We seek the share of Se replaced by S for which the calculated lattice parameter b of TaNbTe2Se2 (single layer) equals 6.17 Å within 0.01 Å. All runs use PBE in GPAW 26.7.0. The admissible settings are 0, 25, 50, 75 and 100 %, and no values between them are computed.

A first calculation at 50 % gives 6.13 Å. With the value below the target and no trend yet known, the next run is at 0 %. It yields 6.20 Å. A linear estimate gives about 21 %. The next run uses the nearest available setting, 25 %, and yields 6.16 Å. The target is reached within the tolerance after three runs, and the search ends here.

For reference, the runs described so far are listed below in chronological order.

| share replaced (%) | b (Å) |
|---|---|
| 50 | 6.13 |
| 0 | 6.20 |
| 25 | 6.16 |